## Finding a crystal with a given shear modulus among crystals of space group Fm-3m

Among 14 crystals of space group Fm-3m, we look for a shear modulus of 17.7 GPa within 3.0 GPa. Candidates are run one after another with SevenNet-l3i5 in SevenNet 0.13.0.

For each candidate, the formation energy from earlier calculations is as follows.

```json
[
  {"candidate": "Ba2HfPbO6", "formation energy (eV/atom)": -2.544},
  {"candidate": "HgGeH6", "formation energy (eV/atom)": 0.322},
  {"candidate": "Fe7Ni", "formation energy (eV/atom)": 0.008},
  {"candidate": "Mn6CoIrN2", "formation energy (eV/atom)": -0.103},
  {"candidate": "Ba2TiPbO6", "formation energy (eV/atom)": -2.390},
  {"candidate": "Na6Te2ClO8F", "formation energy (eV/atom)": -1.573},
  {"candidate": "NaHf2BiO6", "formation energy (eV/atom)": -2.525},
  {"candidate": "Ba2ZrPbO6", "formation energy (eV/atom)": -2.474},
  {"candidate": "Y6Al2O", "formation energy (eV/atom)": -0.872},
  {"candidate": "CsLiTa2O6", "formation energy (eV/atom)": -2.444},
  {"candidate": "SrHf2CdO6", "formation energy (eV/atom)": -2.828},
  {"candidate": "AlMo3", "formation energy (eV/atom)": -0.090},
  {"candidate": "FeW3", "formation energy (eV/atom)": 0.164},
  {"candidate": "K2NbBiO6", "formation energy (eV/atom)": -1.754}
]
```

Among crystals of space group Fm-3m, a higher formation energy has mostly gone with a lower shear modulus in earlier results, and the search uses this as a guide. For FeW3, the first candidate, the result is 63.2 GPa. Above target, so we choose a higher formation energy. HgGeH6 (0.322 eV/atom) gives 19.1 GPa. Target met: HgGeH6 yields 19.1 GPa, using two runs in total.